## Finding the pressure that gives Fe3Ni (Fm-3m) a chosen change in volume per atom

Task: find the pressure that gives Fe3Ni (Fm-3m) a change in volume per atom of -2.19 %, within 0.40 %. The answer comes from CHGNet 0.3.0 calculations done in the chgnet package. A run can be set up at 3, 6, 9 and 12 GPa, but not at any other setting.

The first run, at 12 GPa, gives -10.04 %.

The first result, from a setting at the edge of the range, falls short of the target. What is left lies on one side of that setting. The run with 6 GPa follows, and its result is -5.25 %.

Drawing a straight line through the last two results puts the target near 2.2 GPa. The next run is at 3 GPa, the nearest setting available, and gives -2.41 %.

This is within the tolerance, and the search ends after three runs.